Here, 8 crystals that contain lanthanum are candidates. One of them should have a maximum zone-centre phonon frequency without LO shift of 724 cm⁻¹, within 20 cm⁻¹. The candidates are calculated one by one with MACE-MPA-0, using MACE 0.3.16. The table below gives the known mean atomic mass of every candidate.

| candidate | mean atomic mass (u) |
|---|---|
| Li2LaGa (Heusler) | 56 |
| La2AlGa3Ni2 (Amm2) | 79 |
| La3ScN (Pm-3m) | 95 |
| LaFePtSi2 (I-4m2) | 89 |
| NaLaZr2O6 (P4/mmm) | 44 |
| LaMgScO4 (Aem2) | 39 |
| La2SiPbO6 (I4/m) | 61 |
| LaZnPO (R-3m) | 63 |

Among crystals that contain lanthanum, a higher mean atomic mass has mostly been found together with a lower maximum zone-centre phonon frequency without LO shift. The choice of candidates is guided by this.

First, La2AlGa3Ni2 is calculated. The result is 275 cm⁻¹. The value is too low. The next candidate, NaLaZr2O6, has a lower mean atomic mass (44 u). For it, 772 cm⁻¹ is obtained. The result is too high. A higher mean atomic mass is therefore sought. Li2LaGa is chosen (56 u), and it gives 303 cm⁻¹. Among the untried candidates, none has a mean atomic mass between 44 u and 56 u. This interval is where the wanted crystal is expected, given the results so far and the search rule. The search is therefore ended without a hit. The closest value was 772 cm⁻¹, for NaLaZr2O6.